### Looking for the right minimum direct gap among crystals that contain gallium

Out of 9 crystals that contain gallium, which one comes to a minimum direct gap of 0.9 eV, within 0.1 eV? We check the candidates one after another with r2SCAN+D3(BJ) in GPAW.

Previous calculations provide a starting point: the mean nearest-neighbour distance of each candidate, shown here.

| candidate | mean nearest-neighbour distance (Å) |
|---|---|
| GaInSe2 (R3m) | 2.55 |
| GaInSbP (P3m1) | 2.48 |
| SrGaSiH (P3m1) | 2.11 |
| NbGaSe2S2 (Pm) | 2.39 |
| Ga2SbAs (P-4m2) | 2.52 |
| Ga3InSe4 (Cm) | 2.48 |
| Ga6In2Te3Se5 (P3m1) | 2.53 |
| GaN (rock salt) | 2.11 |
| Ga2In2SeS3 (Cm) | 2.39 |

Among crystals that contain gallium, a larger mean nearest-neighbour distance has mostly gone together with a smaller minimum direct gap in earlier results. That helps decide which candidate to try.

First up is GaN, and its minimum direct gap is 3.4 eV. The value lies above the target. A crystal with a larger mean nearest-neighbour distance should help, so GaInSe2 (2.55 Å) is next, giving 0.9 eV. That settles it: this crystal is the one we were after.